The search covers 13 crystals of space group C2/m. The target is an effective hole mass of 2.59 mₑ with a tolerance of 0.10 mₑ, and each candidate is calculated singly with PBEsol in VASP.

For each candidate, earlier calculations provide the band gap. They are summarised below.

| candidate | band gap (eV) |
|---|---|
| Mg3CdO4 | 2.3 |
| HfSi3O8 | 3.4 |
| Zr3SiO8 | 2.4 |
| Sc2Al2InN5 | 1.7 |
| Sr2SiCN4 | 1.5 |
| BaZr2O5 | 3.1 |
| Y2Al4GaInN8 | 0.8 |
| Mg3SbAs | 0.4 |
| HfSiGe4N8 | 1.0 |
| Li2LuBiS4 | 1.9 |
| LiAu7O4 | 0.4 |
| Ga4SiO8 | 2.6 |
| Ca5SeS4 | 2.0 |

Earlier results for crystals of space group C2/m show that a larger band gap mostly goes with a larger effective hole mass. This trend guides the choice of candidates.

1. For the first candidate, Sr2SiCN4, the effective hole mass is 1.20 mₑ.
2. The result is below the target. Moving to a larger band gap leads to Ga4SiO8, whose band gap is 2.6 eV. The calculation gives 3.38 mₑ.
3. Drawing a straight line through the two latest results gives a band gap of roughly 2.2 eV. Among those left, Mg3CdO4 lies nearest, at 2.3 eV. It yields 1.18 mₑ.
4. A linear estimate based on the two most recent results suggests a band gap of about 2.5 eV. The nearest remaining crystal is Zr3SiO8, whose band gap is 2.4 eV. It gives 2.58 mₑ.

With this result the sought crystal is found. The search is complete.